Which of 12 crystals that contain cadmium has a Young's modulus of 266.83 GPa, within 2.00 GPa? To find out, the Young's modulus is calculated for one candidate at a time with PBEsol in VASP 6.6.1. Earlier calculations give the mean nearest-neighbour distance of each candidate, and these values are listed in the table below.

```
candidate	structure	mean nearest-neighbour distance (Å)
CaCd2As2	P-3m1	2.76
CdTe	P3_121	2.84
CdHgS2	P4/mmm	2.72
Cd4Te2SeS	Cm	2.65
Mg3CdTe4	P-43m	2.79
Mg2Cd4Te5Se	Pmm2	2.76
CdZnS2	R3m	2.37
Cs2CdPbBr6	P4/mmm	3.00
MgCdGe2P4	I-4	2.38
ZnAlCdAgS4	I-4	2.33
Cr6CdGe	Pm-3	2.22
Cd3SnSe4	P4/mmm	2.81
```

For crystals that contain cadmium, earlier results suggest that the mean nearest-neighbour distance and the Young's modulus tend to move in opposite directions: a larger mean nearest-neighbour distance mostly comes with a lower Young's modulus. This guides the choice of candidates.

We start with CdZnS2, for which the calculation gives 63.91 GPa. Since the value lies below the target, we turn to a crystal with a smaller mean nearest-neighbour distance, namely Cr6CdGe with 2.22 Å, and obtain 267.44 GPa. This crystal is therefore the one the search was looking for.